Using VASP 6.6.1 and LDA, the effective electron mass of 11 crystals that contain indium is calculated candidate by candidate until one reaches 0.08 mₑ within 0.01 mₑ. The band gap of each candidate is known from earlier calculations and is listed in the table below.

| candidate | band gap (eV) |
|---|---|
| Al2GaInSe6 (Cm) | 1.239 |
| AlInSbP (Cm) | 0.801 |
| Al3InO6 (C2/m) | 3.403 |
| AlIn6P7 (I-4m2) | 0.859 |
| YScIn2N4 (P4mm) | 0.431 |
| Al5InN6 (P4/mmm) | 2.246 |
| ScIn5N6 (P31m) | 0.779 |
| GaIn4P5 (Cm) | 0.727 |
| ScInO3 (P3m1) | 2.323 |
| ScInN2 (Pmmn) | 1.681 |
| AlInS3 (P6_3/mmc) | 1.169 |

To guide the choice, we use a trend from earlier results for crystals that contain indium: those with a larger band gap mostly have a larger effective electron mass. To start, we take AlInS3, which gives 0.15 mₑ. Too high, then. Next is AlInSbP, whose band gap of 0.801 eV is smaller, and it yields 0.08 mₑ. With this crystal the search ends after two runs.